We search 8 crystals of space group P4mm for one whose density of states near the Fermi level equals 0.527 states/eV per atom within 0.010 states/eV per atom. Each candidate requires a calculation with PW91, carried out in GPAW. Structural relaxation was carried out beforehand, with PBE. The mean atomic mass is already known for each candidate and is listed below.

| candidate | mean atomic mass (u) |
|---|---|
| InCuO2 | 52.6 |
| Hf2HgN2 | 117.1 |
| Ti2HgN2 | 64.9 |
| NiSbO3 | 45.7 |
| NiBiO3 | 63.1 |
| FeCo3Ni3Pt | 75.5 |
| ZrHfZn2 | 100.1 |
| MgZrOs2C4 | 68.0 |

Earlier results for crystals of space group P4mm show that those with a higher mean atomic mass mostly have a higher density of states near the Fermi level. This guides the choice of the next candidate.

We begin with ZrHfZn2, which gives 0.678 states/eV per atom.

The result exceeds the target. The next candidate therefore has a lower mean atomic mass: MgZrOs2C4 (68.0 u), which gives 0.520 states/eV per atom.

This crystal is therefore the one that was sought, and the search ends here.